### Search over pressure for a set density of KNaO (half-Heusler)

The question is which pressure brings the density of KNaO (half-Heusler) to 2.84 g/cm³, within 0.04 g/cm³. Calculations with PBE+D3(BJ) in CP2K 2026.2 answer it. The available settings are 0, 5, 10, 15 and 20 GPa. No others can be run.

The search starts at 0 GPa. The result is 2.38 g/cm³. The value so far is too low. It is known that pressure raises the density. This points to 10 GPa. The run there gave 2.85 g/cm³. This is close enough to 2.84 g/cm³. The search is complete. Between the runs, the value 2.84 g/cm³ would fall at roughly 9.79 GPa.